Search over the biaxial strain in the (110) plane for TaCu3S4 (P-43m), target refractive index 2.50, tolerance 0.01. Method PBEsol, program VASP. Settings that can be run are limited to -3, -1.5, 0, +1.5 and +3 %.

Run 1, at 0 %, gives 2.53. The value is above the target, and the direction is not yet known. Second run at +1.5 % gives 2.50. The run at +1.5 % gives 2.50, which meets the target. Runs made: two runs.